Finding the biaxial strain in the (001) plane that sets the density of Hg5Te3Se2 (R3m)

The density of Hg5Te3Se2 (R3m) should come to 7.476 g/cm³, give or take 0.010 g/cm³. We vary the biaxial strain in the (001) plane and compute the density with PBEsol in CP2K 2026.2. The search is limited to 0, +1, +2 and +3 %. Runs at other settings are not possible.

First run: 0 %, giving 7.737 g/cm³. The value so far is too high. Since stretching a crystal usually lowers its density, the next setting is +2 %. It gives 7.562 g/cm³. A straight line through the last two runs reaches the target near +3.0 %. The closest available setting is +3 %, which gives 7.482 g/cm³. The result meets the tolerance. We stop here.